The target is a density of 6.448 g/cm³ for SrCaTaGaO6 (I-4), within 0.010 g/cm³. The corresponding biaxial strain in the (001) plane is located by a sequence of PBEsol calculations in VASP. Only the settings 0, +1.2, +2.4 and +3.6 % are accessible to the calculations.

Starting at 0 %, the calculation returns 6.639 g/cm³. The current value is too high. It is known that stretching a crystal usually lowers its density. The search therefore moves to +2.4 %, which yields 6.447 g/cm³. This value meets the target of 6.448 g/cm³ within the tolerance, and no further run is needed. Interpolation between the runs places the setting for exactly 6.448 g/cm³ at about +2.39 %.